Which of 13 sheets that contain hafnium has a band gap of 1.07 eV, within 0.10 eV? The band gap is calculated for one candidate at a time, with PBE+D3(BJ) in GPAW 26.7.0. The mean nearest-neighbour distance of every candidate is known from earlier calculations. We list them below.

| candidate | form | mean nearest-neighbour distance (Å) |
|---|---|---|
| HfNCl | single layer | 2.2869 |
| SrHfTe6 | single layer | 3.0611 |
| Hf3Te2Se3S | 2 layers | 2.6593 |
| ZrHfVSe6 | 2 layers | 2.6814 |
| Hf2IBrN2 | single layer | 2.4225 |
| HfO2 | single layer | 2.1121 |
| ZrHfTeO3 | single layer | 2.1808 |
| HfCdCl6 | 2 layers | 2.4899 |
| Hf2VSe2S4 | 2 layers | 2.4847 |
| ZrHfTaS6 | single layer | 2.5022 |
| Zr2HfVSe8 | 2 layers | 2.5927 |
| HfSn2Se2S4 | single layer | 2.5913 |
| HfTiS4 | single layer | 2.4578 |

Earlier results for sheets that contain hafnium show a trend. Those with a larger mean nearest-neighbour distance mostly have a smaller band gap. We use this to guide the choice. First, HfSn2Se2S4 is calculated. The result is 0.70 eV. Since the value is too low, we move to a smaller mean nearest-neighbour distance. The candidate is ZrHfTaS6 (2.5022 Å), which gives 0.00 eV. The result for ZrHfTaS6 moved away from the target, against the rule of thumb. So the mean nearest-neighbour distance is not all that counts. The search goes on. Since the value is too low, we move to a smaller mean nearest-neighbour distance. The candidate is Hf2IBrN2 (2.4225 Å), which gives 1.05 eV. The value fits the target within the tolerance. The search ends after three runs.